We determine, with PBEsol calculations in VASP, the pressure that brings the Fermi velocity of Li2CuBi (Heusler) to 7.4 ×10⁵ m/s within 0.1 ×10⁵ m/s. The available settings are limited to 0, 4, 8, 12 and 16 GPa.

A first calculation at 16 GPa gives 8.4 ×10⁵ m/s. Settings on only one side remain after the first run, at an extreme setting, returned a value that is too high. Running 12 GPa next gives 8.2 ×10⁵ m/s. From a linear estimate through the last two points, the target lies at about −4.0 GPa. The run at the nearest available setting, 0 GPa, gives 7.4 ×10⁵ m/s. At 0 GPa, with 7.4 ×10⁵ m/s, the result lies within the tolerance, and the search ends after three runs.